## Screening films that contain scandium for band gap

To find which of 12 films that contain scandium has a band gap of 1.515 eV within 0.200 eV, candidates are calculated singly with r2SCAN in VASP.

Below is the mean nearest-neighbour distance of each candidate, taken from earlier calculations.

```
candidate        crystal structure    film  mean nearest-neighbour distance (Å)
LiScO2(001)               P4_12_12   8.2 Å                               1.9240
ScSn3(0001)               P6_3/mmc  11.3 Å                               3.1178
Mg2Sc(10-10)              P6_3/mmc  11.1 Å                               3.1612
ScNiSb(110)           half-Heusler   8.5 Å                               2.5301
Sc4InN5(110)                I4/mmm   9.0 Å                               2.2054
ScAgGe(10-10)                P-62m  13.8 Å                               2.6888
ScInO3(11-20)                  R3m   3.4 Å                               2.0220
YSc2AlInN5(010)               Imm2   4.6 Å                               2.1630
Sc2HfGeO7(010)                  Cm  13.2 Å                               1.8790
YSc5N6(010)                   Cmmm  13.6 Å                               2.2284
Sc2AlN3(001)                  C2/m  11.8 Å                               2.0733
YScInN3(010)                  Imm2   4.7 Å                               2.2530
```

Earlier data on films that contain scandium show that the band gap is mostly smaller where the mean nearest-neighbour distance is larger. This holds for films that contain scandium and directs the search.

For ScNiSb(110), the first candidate, the band gap comes out as 0.191 eV. The result falls short of the target. YSc2AlInN5(010), whose mean nearest-neighbour distance is smaller at 2.1630 Å, follows and gives 1.568 eV. The crystal matches the target of 1.515 eV. The search ends after two runs.